The target is a mean nearest-neighbour distance of 2.0914 Å ± 0.0030 Å for Si9GeC2 (Cm). The required biaxial strain in the (010) plane is found from PBEsol runs in the unnamed plane-wave code. Calculations are available only at -3, -1.5, 0, +1.5 and +3 %.

We begin at -1.5 % and obtain 2.0566 Å.
The value is too low. Since stretching a crystal usually moves its atoms apart, the next setting is +1.5 %, which gives 2.0855 Å.
The direction is right, the step too small. At +3 %, further on, the result is 2.1000 Å.
Settings +1.5 % and +3 % are neighbours whose results enclose the target of 2.0914 Å. Neither is within tolerance, so no setting qualifies. The closest result, 2.0855 Å, comes from +1.5 %. A linear estimate places the target at about +2.1 %.